This entry finds the biaxial strain in the (0001) plane at which the volume per atom of In5Sb4As (R3m) reaches 34.78 Å³, within 0.10 Å³. Calculations with PBEsol in VASP 6.6.1 supply each value. Only the settings 0, +1.5, +3 and +4.5 % are available for this search.

At +4.5 %, the first calculation gives 35.44 Å³. So far the result is too high, and stretching a crystal usually gives it more volume. The next run therefore uses +3 % and yields 34.74 Å³. This result is close enough to 34.78 Å³, and the search ends after two runs. An interpolation between the runs puts the exact value of 34.78 Å³ near +3.09 %.